We ask at which biaxial strain in the (010) plane the mean nearest-neighbour distance of Pt4Si3Ge (Pm) reaches 2.445 Å, within 0.001 Å, and answer this with PET-OMat-S calculations in UPET. Runs are available at -0.5, 0, +0.5 and +1 % and at no other settings.

At +1 %, the starting point, the result is 2.448 Å.

The value so far is too high. Since stretching a crystal usually moves its atoms apart, the next run moved to +0.5 %, which gave 2.445 Å. This meets the target of 2.445 Å within the tolerance, which concludes the search.